The question was which of 14 crystals of space group P4/mmm has a net spin moment per atom of 1.88 μB, within 0.07 μB. We calculated the net spin moment per atom for one candidate at a time with r2SCAN in VASP 6.6.1. Structure relaxation had been done in advance, with PBE.

The table below lists the density of states near the Fermi level of each candidate, taken from earlier calculations.

```
candidate   DOS within 0.2 eV of the Fermi level (states/eV per atom)
Al2CoPt                                                          0.28
SrCoCO2                                                          0.47
La2TiVO6                                                         0.44
Fe3CoNi2                                                         0.67
RbLaRu2O6                                                        0.33
Mn6GaCdC2                                                        0.56
YCoPb5                                                           0.52
MnFeNi2                                                          0.64
NbRuPb2O6                                                        0.22
AlFeNi2                                                          0.63
Al4CoRhIr2                                                       0.18
MnCdTe2                                                          0.21
BaFe2PbO6                                                        0.14
AgPtRu4                                                          1.18
```

We used a trend from earlier results for crystals of space group P4/mmm: those with a higher density of states near the Fermi level mostly have a larger net spin moment per atom.

1. The first candidate was RbLaRu2O6, and its net spin moment per atom came out as 0.40 μB.
2. Too low. The next candidate, Fe3CoNi2, had a higher density of states near the Fermi level of 0.67 states/eV per atom and came out at 1.93 μB.

With 1.93 μB, Fe3CoNi2 met the target of 1.88 μB. The search took two runs.